Our task is to locate the biaxial strain in the (0001) plane that brings the mean nearest-neighbour distance of Hf2TiN3 (P-3m1) to 2.257 Å, within 0.002 Å, by means of PBE calculations in VASP 6.6.1. The search is restricted to the settings at which runs can be performed, namely 0, +1.5, +3 and +4.5 %.

The calculation at 0 %, our starting point, gives 2.214 Å. We know from physics that stretching a crystal usually moves its atoms apart. With the present value too low, the appropriate next setting is +3 %, and the calculation there gives 2.245 Å.

A linear estimate from the last two results places the target near +4.2 %. We therefore run at +4.5 %, the nearest setting available, and obtain 2.257 Å. This value is close enough to 2.257 Å, and the search is complete after three runs.